We look for a bulk modulus of 193 GPa, within 10 GPa, among 11 crystals that contain carbon, calculating one candidate at a time with MACE-MPA-0 in MACE. From earlier calculations we already know the volume per atom for each candidate:

```
candidate,structure,volume per atom (Å³)
TiNbSiC,P4/mmm,13.5
HfTaAl4C5,R3m,11.6
VWCN,P3m1,9.6
Ge2PbC,R3m,21.1
HfMo2CN2,P-3m1,11.0
Lu2CoRhC2,Pmmm,14.9
Si7SnC8,P3m1,11.2
Ti2TaNbC4,P4/mmm,10.7
TaW2CN2,Amm2,10.3
Zr2VCN2,Imm2,11.4
Si2Ge3Pb2C,Pmm2,22.8
```

Earlier results show a rule for crystals that contain carbon: if the volume per atom is larger, the bulk modulus is mostly lower. The choice follows this rule. Starting with Si2Ge3Pb2C, we get a bulk modulus of 44 GPa. This lies below the target. A crystal with a smaller volume per atom comes next, namely Lu2CoRhC2 (14.9 Å³), and the result is 142 GPa. A straight line through the last two results puts the target at a volume per atom of about 10.8 Å³. Of the crystals left, Ti2TaNbC4 (10.7 Å³) comes nearest, and it gives 308 GPa. From the last two results, a linear estimate gives a volume per atom of about 13.6 Å³. We take TiNbSiC, the nearest remaining crystal at 13.5 Å³, and get 190 GPa. So this is the crystal we wanted, found after four runs.